The question here is at which biaxial strain in its plane the band gap of Hf2TiSe3S3 (single layer) reaches 1.49 eV, within 0.02 eV. We'll answer it with HSE06 calculations in VASP 6.6.1. For the structures, we started from ones relaxed with PBE. The runs are limited to 0, +1, +2 and +3 %, with nothing in between.

The first run, at 0 %, gives 1.14 eV.

Too low on the first try, and that was at the end of the range, so there is nothing further in that direction. We go to +1 %, which comes out at 1.27 eV.

A linear estimate based on the last two runs says about +2.7 %. The nearest setting we have is +3 %, giving 1.48 eV.

So we're within the tolerance, and that ends the search.